The search is for a crystal among 13 crystals of space group P-3m1 whose minimum direct gap is 0.739 eV within 0.080 eV. Calculations with LDA in Elk are done for one candidate at a time. Prior to these calculations, the geometries were relaxed using another method, rev-vdW-DF2.

The mean atomic mass is already known for every candidate and is listed below.

| candidate | mean atomic mass (u) |
|---|---|
| Sc4GeTe7 | 95.5 |
| Sc2Ge2O5 | 35.0 |
| Ge2Sb2S5 | 61.0 |
| GeBi4Te7 | 150.1 |
| ZrPtS4 | 69.1 |
| GeBi2Sb2Te7 | 135.6 |
| Sc2Ge2Se5 | 70.0 |
| BSbN2 | 40.1 |
| ZrSeS | 67.4 |
| MgB2H8 | 4.9 |
| Ge2Sb2Te5 | 114.1 |
| SnSeS | 76.6 |
| Y2Ge2O5 | 44.8 |

Earlier results for crystals of space group P-3m1 indicate that those with a higher mean atomic mass mostly have a smaller minimum direct gap, and the choice was guided by this. A first calculation for ZrPtS4 yields 0.954 eV. As the result is above the target, Sc2Ge2Se5 was chosen next for its higher mean atomic mass (70.0 u). This gives 0.718 eV. With the target of 0.739 eV matched within tolerance, the search ends at this crystal after two runs.